Take 9 crystals of space group I-4. We're looking for a lattice parameter a of 4.852 Å, to within 0.050 Å. We compute one candidate at a time, with SCAN in VASP.

Here's the mean atomic mass of each candidate. That part is known already.

```
candidate,mean atomic mass (u)
MgCdGe2As4,73
AlGaCuAgTe4,97
AlPSe4,62
BaSrZrSnO6,53
AlPO4,20
GaInHgTe4,128
BeSO4,18
ZrHf2TiO8,52
AlPS4,31
```

In crystals of space group I-4, earlier results link the two. A higher mean atomic mass mostly means a larger lattice parameter a. We let that steer the choice. Start with MgCdGe2As4. It comes out at 5.953 Å. The value is too high, so we move to a lower mean atomic mass. We take BeSO4 (18 u) and get 4.479 Å. Draw a straight line through the last two results. Target at a mean atomic mass of about 32 u. So we take AlPS4, whose mean atomic mass is 31 u. That gives 5.577 Å. A linear estimate from the last two results says: mean atomic mass near 22 u. The nearest candidate left is AlPO4, with 20 u. Result: 4.988 Å. So the search ends without a match. From what we have seen, and from the rule we used, the right crystal would have its mean atomic mass between 18 u and 20 u. No remaining candidate has that. The closest was AlPO4, with 4.988 Å.